### Selecting from crystals that contain copper by their elastic constants C33

This section searches 13 crystals that contain copper for one with an elastic constant C33 of 139.06 GPa, to within 9.00 GPa. Candidates are calculated one at a time with PET-OMat-S in UPET. The formation energy of each candidate, known from earlier calculations, is listed in the table below.

| candidate | structure | formation energy (eV/atom) |
|---|---|---|
| CuHgSeS | P3m1 | -0.10 |
| Ni2Cu4Pt | R3m | 0.00 |
| Zr2CuAgSi4 | P-4m2 | -0.42 |
| In4CuAu | I422 | -0.08 |
| AlCu2Mo | P4/mmm | 0.00 |
| Al3CuAg | P3m1 | -0.06 |
| TiCoCu2 | P4mm | -0.12 |
| CoCu2 | I4/mmm | 0.12 |
| CoCu2PbSe4 | I-42m | -0.20 |
| CuIr | R-3m | 0.09 |
| ZnFeCuMo | P4mm | 0.13 |
| Ca2CuS3 | P-6 | -1.10 |
| Al3CoCu | I4mm | -0.29 |

Earlier results suggest a useful rule for crystals that contain copper: where the formation energy is higher, the elastic constant C33 is mostly higher as well. The search followed this rule in choosing candidates.

The search begins with AlCu2Mo, for which the calculation gives 183.84 GPa. This is too high, so a crystal with a lower formation energy is tried next: CoCu2PbSe4, whose formation energy is -0.20 eV/atom. It gives 58.98 GPa. The last two results define a straight line that reaches the target at a formation energy of about -0.07 eV/atom. Of the candidates not yet calculated, In4CuAu (-0.08 eV/atom) is closest, and its result is 79.54 GPa. With the result too low, Al3CuAg is chosen next for its higher formation energy of -0.06 eV/atom. It gives 143.91 GPa. This crystal is therefore the one that was sought, found after four runs.